Target: a longitudinal speed of sound of 4.016 km/s (within 0.100 km/s) among 11 crystals that contain phosphorus. Candidates are calculated one at a time with PET-MAD-S 1.6+D3(BJ) using UPET.

Earlier calculations give the volume per atom of each candidate, listed below.

| candidate | structure | volume per atom (Å³) |
|---|---|---|
| RuP2 | Pnnm | 14.3 |
| Al2B3As3P2 | Cm | 15.8 |
| Ga6In6Sb9AsP2 | P1 | 29.2 |
| Al2InP2N | P3m1 | 18.4 |
| Al5Sb2P3 | R3m | 23.5 |
| Al5InAs2P4 | Cm | 21.8 |
| Ga5Sb2P3 | R3m | 23.1 |
| In2SbP | P-4m2 | 29.6 |
| Ga4SbAsP2 | I-4 | 22.4 |
| TaRuP | half-Heusler | 16.5 |
| Al3GaPN3 | P6_3mc | 12.6 |

The candidates are crystals that contain phosphorus. Earlier results for crystals that contain phosphorus indicate that a larger volume per atom mostly comes with a lower longitudinal speed of sound, and this guides which candidate is tried.

The search begins with RuP2, whose longitudinal speed of sound comes out at 7.141 km/s. Too high: the search moves to a larger volume per atom, choosing Ga6In6Sb9AsP2 (29.2 Å³). The result is 3.967 km/s. Ga6In6Sb9AsP2 meets the target with 3.967 km/s, after two runs.